Search over strain along [11-20] under uniaxial stress for the transverse strain of LuYO3 (R3c)

Sought: the strain along [11-20] under uniaxial stress that gives LuYO3 (R3c) a transverse strain of -0.51 % ± 0.05 %. Method: PET-MAD-S 1.6+D3(BJ). Program: UPET 0.3.1. Calculations are available only at -1.5, -0.75, +0.75 and +1.5 %.

The first run, at -0.75 %, gives 0.26 %. It is known that a crystal that is stretched in one direction usually shrinks across it. As the value so far is too high, the search continued with +0.75 %. The result was -0.25 %.

A straight line through the last two runs reaches the target at about +1.51 %. The nearest available setting is +1.5 %, which gives -0.48 %. The deviation from the target -0.51 % is within the tolerance, so the search stops here.

Complete list of runs, in order of execution:

| strain (%) | transverse strain (%) |
|---|---|
| -0.75 | 0.26 |
| 0.75 | -0.25 |
| 1.5 | -0.48 |